This search looks for the strain along [010] under uniaxial stress that gives WMoSi3Ge (Amm2) a density of 8.643 g/cm³, within 0.007 g/cm³. All runs use PBE in the unnamed plane-wave code. Calculations can be done for -2.25, -1.5, -0.75 and 0 % and for no other settings.

Starting point: −1.5 %. Result: 8.690 g/cm³. The value so far is too high. It is known that stretching a crystal usually lowers its density. So the next setting is 0 %. It gives 8.597 g/cm³. By a straight line through the last two results, the target lies near −0.74 %. −0.75 % is the closest setting available. It yields 8.643 g/cm³. The target was 8.643 g/cm³. This result is within the tolerance. No further runs are needed.

Below is the full list of runs, kept in the order they were made.

| strain (%) | density (g/cm³) |
|---|---|
| −1.5 | 8.690 |
| 0 | 8.597 |
| −0.75 | 8.643 |